Among 10 single layers, which one reaches a net spin moment per atom of 0.12 μB, within 0.02 μB? We calculate the net spin moment per atom with LDA in VASP, candidate by candidate. The geometries come from an earlier relaxation with PBEsol.

The density of states near the Fermi level of every candidate is known from earlier calculations. Here they are.

| candidate | DOS within 0.2 eV of the Fermi level (states/eV per atom) |
|---|---|
| FeNiO4 | 0.4 |
| YVS6 | 0.4 |
| Hf2VSnS8 | 0.4 |
| FeBiSbTe4 | 1.0 |
| FeCoO4 | 0.7 |
| NiO | 1.0 |
| FeRhO4 | 0.9 |
| Hf2MoSnS8 | 0.5 |
| FeCuO4 | 0.4 |
| V3Se4S2 | 0.7 |

Among single layers, a higher density of states near the Fermi level mostly goes with a larger net spin moment per atom. Earlier results show this. It guides which candidate to try next. We start with FeRhO4. The result is 0.33 μB. Above the target, so we move to a lower density of states near the Fermi level. V3Se4S2 (0.7 states/eV per atom) yields 0.13 μB. This crystal is the one sought. The search took two runs.